Adjustment of biaxial strain in the (100) plane to reach a target strain normal to the plane in Al3In2P5 (Imm2)

Calculations with PET-OMAD-S+D3(BJ) in UPET are used to find the biaxial strain in the (100) plane at which the strain normal to the plane of Al3In2P5 (Imm2) comes to 0.741 %, to within 0.100 %. Calculations are available only at -2, -1, +1 and +2 %.

The first run, at +1 %, gives −0.715 %.

Because a crystal that is stretched in a plane usually gets thinner across it, a value that is too low points to −1 % as the next setting. This run gives 0.791 %.

This is within the tolerance of the target, and the search ends here.